## Crystals with the cubic Laves structure: looking for a given density

Our goal is a density of 9.20 g/cm³, within 0.50 g/cm³, among 13 crystals with the cubic Laves structure. We run PBEsol in GPAW on one candidate at a time. Each candidate comes with a known mean atomic mass, listed below.

```
candidate  mean atomic mass (u)
NaCd2                        83
YAl2                         48
ZrCr2                        65
MgZn2                        52
RbBi2                       168
KBi2                        152
Li2Mg                        13
ZrIr2                       159
Au2Ge                       156
NbOs2                       158
LaAl2                        64
LaIr2                       174
LaAg2                       118
```

Among crystals with the cubic Laves structure, a higher mean atomic mass mostly goes with a higher density, according to earlier results. That helps us decide which candidate to try. The first candidate is ZrIr2, and its density comes out as 15.98 g/cm³. We are above the target. The next crystal, ZrCr2, has a lower mean atomic mass (65 u) and gives 7.39 g/cm³. A linear estimate from the last two results points to a mean atomic mass of roughly 85 u. The closest candidate left is NaCd2, at 83 u, which gives 5.82 g/cm³. The result for NaCd2 breaks the rule of thumb, a reminder that the mean atomic mass is not the only factor. The search continues. Since the result is too low, the next candidate should have a higher mean atomic mass. We take LaAg2 (118 u) and get 8.90 g/cm³. With this result, the crystal we were after has been found.